For VPbN2 (R-3m), the pressure was varied to bring the mean nearest-neighbour distance to 2.1810 Å, within 0.0030 Å. Each run was a PET-OMat-S calculation in UPET 0.3.1. Because runs were possible at 0, 4, 8 and 12 GPa only, the search was restricted to this set of settings.

The first run, at 0 GPa, gave 2.2329 Å. At this point the value was too high. From physics, pressure usually brings the atoms closer together. Following this, 8 GPa was run next and gave 2.1954 Å. A linear estimate based on the last two runs gave about 11.1 GPa. The run at the nearest available setting, 12 GPa, gave 2.1807 Å. Since this lay within the tolerance, no further runs were needed, and three runs had been made in total.